Mg2Zn3O5 (I-4m2): determination of the pressure that yields a target lattice parameter c

This section describes a search for the pressure that brings the lattice parameter c of Mg2Zn3O5 (I-4m2) to 22.3225 Å, with a tolerance of 0.0700 Å. All runs use MACE-MPA-0+D3(BJ) in MACE. No setting other than 0, 3, 6 and 12 GPa can be used in a run.

The search is started at 0 GPa, where 22.5482 Å is found. The value obtained so far is too high. Since pressure usually shortens the lattice parameters, the next run is made with 3 GPa, which gives 22.1885 Å. A setting within the tolerance is not found. The results for the adjacent settings 0 GPa and 3 GPa lie on either side of the target of 22.3225 Å, each outside the tolerance. Of the two, 3 GPa is closer, at 22.1885 Å. The target is estimated to be reached at about 1.9 GPa by a straight line between them.